Which biaxial strain in the (110) plane gives TiPtGe (half-Heusler) the wanted in-plane stress

Finding the biaxial strain in the (110) plane at which the in-plane stress of TiPtGe (half-Heusler) is 3.474 GPa, within 0.900 GPa, took several r2SCAN calculations in VASP, which I describe below. Bear in mind that the calculations can be set up at -3, -1.5, +1.5 and +3 % and at no other settings.

At -3 %, the first calculation came out at -10.001 GPa.

Since the value was too low and more stretching needs more tensile stress, the sensible next step was -1.5 %. It gave -4.642 GPa.

A linear estimate from the last two runs gives roughly +0.8 %, and since +1.5 % is the nearest available setting, I ran that and obtained 4.043 GPa.

Since this lies within the tolerance, the search was complete after three runs.